**The biaxial strain in the (001) plane required for a chosen strain normal to the plane in CeYCo4Si4 (C2/m)**

Our task is to locate the biaxial strain in the (001) plane that brings the strain normal to the plane of CeYCo4Si4 (C2/m) to 1.38 %, within 0.10 %, by means of PET-OMat-S calculations in UPET. Runs may be carried out at -2, -1, +1 and +2 %, and at no other settings.

Starting at +1 %, we obtain -0.68 %.

We know from physics that a crystal that is stretched in a plane usually gets thinner across it. With the present value too low, the appropriate next setting is -1 %, and the calculation there gives 0.70 %.

A straight line through the last two runs reaches the target at about -2.0 %. The nearest available setting is -2 %, which gives 1.43 %.

The result therefore meets the target within the tolerance. In total, three runs were needed.